What strain along [100] under uniaxial stress gives ZrTiCN (P4/mmm) a Fermi velocity of 6.28 ×10⁵ m/s, within 0.01 ×10⁵ m/s? PBEsol calculations in SIESTA 5.4.2 provide the answer. The choice is limited to -1.5, 0, +1.5 and +3 %, since runs are possible only there.

At 0 %, the first run gives 6.25 ×10⁵ m/s. The result lies below the target, and one run cannot tell which way to move. Trying -1.5 % gives 6.28 ×10⁵ m/s. This is within the tolerance, so the search ends after two runs.